SrCaSn2O6 (Fm-3m): finding the pressure that gives the wanted lattice parameter a

This report tracks a search: we vary the pressure for SrCaSn2O6 (Fm-3m) until its lattice parameter a reaches 8.0847 Å within 0.0060 Å, calculating with PET-MAD-S 1.6 in UPET. At present the workflow accepts just the settings 0, 2.5, 5 and 7.5 GPa.

We start at 7.5 GPa and get 7.9695 Å. The last run leaves the value too low. It is known that pressure usually shortens the lattice parameters. Accordingly, the next run takes 5 GPa, giving 8.0039 Å. A straight line through the last two runs reaches the target at about -0.9 GPa. The nearest available setting is 0 GPa, and it gives 8.0807 Å. That meets the tolerance, and the search for 8.0847 Å ends here.